This entry records a search for the biaxial strain in the (0001) plane at which Al2InN3 (P3m1) attains a minimum direct gap of 1.23 eV to within 0.02 eV, using LDA in CP2K. For this question the available runs cover -4.5, -3, -1.5 and 0 % only.

A first calculation at 0 % returns 1.33 eV.

Too high at the extreme setting, so the next run moves inward. At -1.5 % the result is 1.24 eV.

With this the result falls inside the tolerance, so no further runs are needed.